## Finding the strain along [0001] under uniaxial stress that gives Cd5Hg3SeS7 (R3m) a chosen density

The task: find the strain along [0001] under uniaxial stress at which Cd5Hg3SeS7 (R3m) has a density of 5.608 g/cm³, within 0.007 g/cm³. We calculate with PBE in Quantum ESPRESSO 7.5. The answer has to come from a fixed set of settings, because runs are possible only at 0, +1.5, +3 and +4.5 %.

The first run, at 0 %, gives 5.661 g/cm³.

The last value is too high, and stretching a crystal usually lowers its density. So we step to +3 %, where the calculation returns 5.593 g/cm³.

We now know the target falls between 0 % and +3 %. At +1.5 % we obtain 5.627 g/cm³.

No available setting meets the tolerance. The target of 5.608 g/cm³ falls between +1.5 % and +3 %, of which +3 % comes closer with 5.593 g/cm³. Interpolating linearly between them, we expect the target at roughly +2.3 %.